The Debye temperature of 13 crystals that contain sulfur is computed candidate by candidate at the MACE-MPA-0 level in MACE until a value of 169 K within 8 K is obtained. The table below lists the previously known mean atomic mass of each candidate.

```
candidate           mean atomic mass (u)
K2LaLuS4 (C2/m)                     65.0
Cr3FeS8 (R-3)                       39.0
Zn7SeS6 (Imm2)                      52.1
MnIn2AgS4 (I-42m)                   65.1
KMg2InS4 (I-42m)                    41.3
Zr4TeS3O4 (R3)                      54.4
ZnCd3S4 (P-43m)                     66.4
ScInCu2S4 (P222_1)                  51.9
GaInS3 (R-3)                        56.1
EuZrSO2 (P4/mmm)                    61.4
ZnAu2SiSe2S2 (C2)                   88.7
RbPt2S3 (R-3m)                      95.3
Zn3Cd3SeS5 (P3m1)                   64.4
```

For crystals that contain sulfur, it is known from earlier results that the Debye temperature is mostly lower where the mean atomic mass is higher. This relation is applied when candidates are chosen.

KMg2InS4 is calculated first and gives 235 K. As the result is too high, ScInCu2S4 is calculated next, its mean atomic mass of 51.9 u being higher. It yields 246 K. Against the rule of thumb, ScInCu2S4 gives a value further from the target. The mean atomic mass is therefore not the only relevant factor, and further candidates are examined. A higher mean atomic mass is sought next because the value is too high, and Zn3Cd3SeS5, with a mean atomic mass of 64.4 u, gives 244 K. Since this result is too high, a crystal with a higher mean atomic mass is selected next: ZnCd3S4, with 66.4 u, which gives 229 K. The result lies above the target, and the next candidate is therefore ZnAu2SiSe2S2, whose mean atomic mass is higher at 88.7 u. A value of 167 K is obtained. The target of 169 K is thus met by this crystal, and no further candidates were examined.